This brief seeks the strain along [0001] under uniaxial stress that brings the mean nearest-neighbour distance of Ge7Pb (P3m1) to 2.5242 Å within 0.0020 Å, using PBE in GPAW 26.7.0. No settings other than -2, -1, 0, +1 and +2 % are available for calculation.

First run: 2.5141 Å at −2 %. Because stretching a crystal usually moves its atoms apart, a value that is too low points towards 0 %. That setting yields 2.5345 Å. A straight line through the last two runs reaches the target at about −1.0 %. The nearest available setting is −1 %, which gives 2.5235 Å. That is close enough to 2.5242 Å, and the search finishes here.